**Finding a crystal with a given transverse speed of sound among crystals that contain gallium**

In this example we search 12 crystals that contain gallium for a transverse speed of sound of 4.710 km/s, allowing 0.070 km/s, and we calculate the transverse speed of sound of one candidate at a time with PBEsol in GPAW.

The table below gives the volume per atom of every candidate, taken from earlier calculations.

| candidate | structure | volume per atom (Å³) |
|---|---|---|
| Ti3Ga | I4/mmm | 15.8 |
| AlGaTl2Se4 | I-42m | 25.2 |
| Na2GaIn | F-43m | 22.1 |
| AlGaInSb3 | P3m1 | 30.6 |
| Ba2AlGaSi2H2 | Cm | 20.3 |
| Ga3AlAs4 | P-43m | 23.0 |
| GaBi | wurtzite | 31.6 |
| Al2GaF9 | P4/mmm | 12.7 |
| Ga2CdPbAs4 | I-42m | 26.0 |
| Ga3InAs4 | P-4m2 | 24.2 |
| LiGaSe2 | Ima2 | 23.0 |
| Ga2BiAs | P3m1 | 27.1 |

Since earlier results for crystals that contain gallium mostly pair a larger volume per atom with a lower transverse speed of sound, we can use the volume per atom to steer the search among these candidates. For the first candidate, Ga3InAs4, the transverse speed of sound comes to 2.596 km/s. Since the value is too low, the search turns to a smaller volume per atom, choosing Al2GaF9 (12.7 Å³). It gives 4.689 km/s. With this result inside the tolerance, we have found the crystal we were looking for.